### Search among films that contain indium for a specified surface energy

Which of 14 films that contain indium has a surface energy of 0.679 J/m² within 0.040 J/m²? To answer this, candidates were calculated one after another using PET-MAD-S 1.6+D3(BJ) as implemented in UPET.

For reference, the values of mean nearest-neighbour distance obtained in earlier calculations are summarised below for all candidates.

| candidate | crystal structure | film | mean nearest-neighbour distance (Å) |
|---|---|---|---|
| YScInN3(110) | I4mm | 4.7 Å | 2.224 |
| In2TeS(100) | Pmn2_1 | 6.3 Å | 2.601 |
| Al2In2AsN3(010) | Cm | 5.3 Å | 1.980 |
| InSb(110) | zinc blende | 11.5 Å | 2.805 |
| ScInPN(11-20) | R3m | 5.6 Å | 2.159 |
| AlIn4Sb5(100) | Imm2 | 9.1 Å | 2.747 |
| GaIn5P6(10-10) | P31m | 12.5 Å | 2.459 |
| ScAl2InN4(11-20) | R-3m | 7.7 Å | 2.017 |
| InBSbP(11-20) | P3m1 | 7.9 Å | 2.151 |
| Sc3AlInN5(010) | Cm | 6.7 Å | 2.128 |
| GaInAsP(11-20) | P3m1 | 8.1 Å | 2.420 |
| In2AsP(11-20) | R3m | 8.5 Å | 2.547 |
| CuInS2(110) | I-42d | 7.9 Å | 2.291 |
| GaIn3N4(11-20) | R3m | 8.6 Å | 2.028 |

Earlier results for films that contain indium show that those with a larger mean nearest-neighbour distance mostly have a lower surface energy, and this trend was used to guide the choice of candidates.

1. The calculation for YScInN3(110), the first candidate, gives 1.272 J/m².
2. As the result exceeds the target, we turned to GaIn5P6(10-10), whose mean nearest-neighbour distance is larger (2.459 Å). The calculated value is 0.805 J/m².
3. A linear estimate from the two most recent results places the target near a mean nearest-neighbour distance of 2.522 Å. The nearest remaining candidate is In2AsP(11-20), with 2.547 Å, which yields 0.755 J/m².
4. From the last two results, a linear estimate gives a mean nearest-neighbour distance of approximately 2.681 Å. Among the candidates not yet calculated, AlIn4Sb5(100) (2.747 Å) is nearest, and its value is 0.596 J/m².
5. The last two results, connected by a straight line, point to a mean nearest-neighbour distance of around 2.643 Å. Of those remaining, In2TeS(100) lies nearest at 2.601 Å and yields 0.669 J/m².

Its value matches the target of 0.679 J/m² within the tolerance, so this is the crystal being looked for.